Runs at different values of the biaxial strain in the (0001) plane were performed with PBE in Quantum ESPRESSO 7.5 in order to bring the mean nearest-neighbour distance of ScAuGe (P6_3mc) to 2.688 Å, within 0.002 Å. Runs can be carried out at -1, -0.5, 0, +0.5 and +1 % and at no other settings.

Starting at 0 %, the calculation yields 2.696 Å. The last value was found to be too high. This points to the side of -0.5 %, because stretching a crystal usually moves its atoms apart, and a value of 2.687 Å was obtained with that setting.

The result therefore agrees with the target of 2.688 Å within the tolerance, so no further runs were made. In total, two runs were required. By interpolating between the calculated points, a setting of about -0.444 % is estimated for a value of exactly 2.688 Å.